The aim is to find which of 10 crystals of two elements has an elastic constant C12 of 113.6 GPa, within 4.0 GPa. The elastic constant C12 is calculated for one candidate at a time with PET-MAD-S 1.6+D3(BJ) in UPET 0.3.1.

Values of volume per atom from earlier calculations are collected for all candidates in the following table.

```
candidate     structure  volume per atom (Å³)
HgSe        zinc blende                 29.28
TaN              I4_1md                 10.62
TaAs             I4_1md                 17.02
TaP              I4_1md                 15.41
PdO2          CdI2 type                 11.12
GaSb        zinc blende                 28.41
Sn3N4             Fd-3m                 13.06
Si3N4             Fd-3m                  8.15
SrO           rock salt                 17.01
Mg2Si      antifluorite                 20.76
```

Earlier results for crystals of two elements show that those with a larger volume per atom mostly have a lower elastic constant C12. This was used to guide the choice of the next candidate.

GaSb is calculated first, with a result of 38.4 GPa.

The result is below the target, so we choose a crystal with a smaller volume per atom, namely TaAs (17.02 Å³). It gives 110.9 GPa.

This crystal is therefore the one the search was looking for.